The question here is what pressure brings the mean nearest-neighbour distance of TiC (rock salt) to 2.1610 Å, within 0.0010 Å. Runs with rSCAN in GPAW 26.7.0 are used to find it. The data set contains runs for 0, 2.5, 5 and 10 GPa, and for no other settings.

The first run, at 5 GPa, gives 2.1484 Å. We know that pressure usually brings the atoms closer together. With the value so far too low, the next run is placed at 2.5 GPa. It gives 2.1547 Å. A straight line through the last two runs reaches the target at about 0.0 GPa. The nearest available setting is 0 GPa, which gives 2.1614 Å. Since this falls within the tolerance, the search is complete.